Sought is the pressure at which BaTiO3 (R3m) has a band gap of 2.13 eV, within 0.05 eV. Calculations with PBE in PySCF 2.15.1 are used. The settings available for runs are limited to 0, 5, 10 and 15 GPa.

Starting at 0 GPa, the result is 2.54 eV. A result above the target was obtained at the very first setting, which lay at one end of the range. Only one direction was therefore left open, and 5 GPa was run next, giving 2.26 eV. Continuing in the same direction, a run at 10 GPa gives 2.03 eV. The search ends without a match. The results for 5 GPa and 10 GPa, which are adjacent settings, bracket 2.13 eV, yet both fall outside the tolerance. 10 GPa comes closest, at 2.03 eV. Linear interpolation places the target at roughly 7.8 GPa.